This search looks for a crystal with a density of 8.07 g/cm³, within 0.20 g/cm³, among 12 crystals of four elements. Each candidate is calculated separately with PBEsol as implemented in VASP 6.6.1. Known values of the mean atomic mass are available for all candidates and are given in the following table.

| candidate | structure | mean atomic mass (u) |
|---|---|---|
| YSc3InN5 | Cmmm | 40.86 |
| Ca12Si3GeO4 | Pmm2 | 35.09 |
| Al2Ga4AsP5 | Cm | 46.89 |
| MgZn3C4N8 | R-3m | 23.78 |
| Cs2InTlH6 | Fm-3m | 59.11 |
| InCdTeSe | P4/mmm | 108.45 |
| MnFeNi5Pt | Imma | 74.92 |
| HgSnTeSe | P4/mmm | 131.47 |
| Zn3BeSeS3 | P3m1 | 47.54 |
| Al3Ga3InN7 | Cm | 35.93 |
| CoNi2AgGe4 | Pm | 71.84 |
| ZrHf2SiO8 | P-4m2 | 50.36 |

The selection relies on a trend seen in earlier results for crystals of four elements: a higher mean atomic mass mostly accompanies a higher density. Starting with Ca12Si3GeO4, the calculated density is 2.86 g/cm³. The result is too low. The next candidate therefore has a higher mean atomic mass: HgSnTeSe, at 131.47 u, which gives 8.14 g/cm³. This meets the target: HgSnTeSe gives 8.14 g/cm³, after two runs.